Aim: among 12 crystals that contain lanthanum, find one with a band gap of 4.568 eV, within 0.100 eV. Candidates are calculated one by one with LDA in VASP 6.6.1. The geometries used here were relaxed with PBEsol beforehand.

Known mean atomic mass of the candidates:

| candidate | structure | mean atomic mass (u) |
|---|---|---|
| LaLuSc2O6 | R32 | 50 |
| LaFe2BiO6 | R32 | 56 |
| LaScSi2O7 | C2 | 32 |
| LaAuSn | P6_3mc | 152 |
| La2PdO4 | I4/mmm | 64 |
| LaYSc2O6 | I-42m | 41 |
| La2HfZnO6 | Fm-3m | 62 |
| KLaZr2O6 | Amm2 | 46 |
| La2AlGaO6 | I4/m | 47 |
| La2TiZnO6 | Fm-3m | 49 |
| LaAl2BiO6 | R32 | 50 |
| LiLaNb2O7 | I-4m2 | 40 |

Among crystals that contain lanthanum, those whose mean atomic mass is higher have mostly shown a smaller band gap in earlier results. The search uses this as a guide.

KLaZr2O6 comes first. Its band gap is 3.168 eV.

The result is too low. Next comes LiLaNb2O7, whose mean atomic mass is lower (40 u). It gives 1.541 eV.

Against the rule of thumb, LiLaNb2O7 lands further from the target. The mean atomic mass alone does not decide the result, and the search continues. Since the result falls short of the target, the next candidate is chosen with a lower mean atomic mass. This is LaScSi2O7, with a mean atomic mass of 32 u, and its calculation yields 4.628 eV.

This crystal fits the target, so the search stops here.